The question was which of 16 crystals that contain sulfur had a formation energy of -0.955 eV/atom, within 0.040 eV/atom. It was answered by PBE+D3(BJ) calculations in VASP 6.6.1, one candidate after another.

The table below lists the volume per atom of the candidates, taken from earlier calculations.

| candidate | structure | volume per atom (Å³) |
|---|---|---|
| BiSbS3 | R3m | 24.52 |
| VAlS4 | P2/m | 17.21 |
| Sb4Te4SeS | Pm | 29.12 |
| HgSbS3 | P-1 | 25.57 |
| TaSeS | R3m | 19.80 |
| Cd3SeS2 | P-3m1 | 20.87 |
| Al4SeS3 | P-3m1 | 22.15 |
| SbAsS2I2 | Pmc2_1 | 27.71 |
| SnTeS | Pm | 26.44 |
| Hf2TiSnS8 | P2/m | 21.11 |
| TaWMo2S8 | P-6m2 | 17.66 |
| NbWSeS3 | Pmm2 | 18.65 |
| Re3SnSe4S4 | Pmm2 | 19.83 |
| Ti3ReS8 | P-6m2 | 17.95 |
| ScPTe2S2 | C2 | 26.67 |
| Bi2Sb2TeS5 | Cm | 26.00 |

The choice of the next candidate was guided by earlier results for crystals that contain sulfur: in these, a larger volume per atom was mostly found together with a higher formation energy. The first calculation, for BiSbS3, gave a formation energy of -0.399 eV/atom. To bring the value down, a smaller volume per atom was needed. Ti3ReS8, with a volume per atom of 17.95 Å³, came next and gave -1.053 eV/atom. A linear estimate from the last two results placed the target near a volume per atom of 18.93 Å³. The closest remaining candidate was NbWSeS3, at 18.65 Å³, which gave -0.965 eV/atom. This crystal satisfied the target within the tolerance, and no further candidates were checked.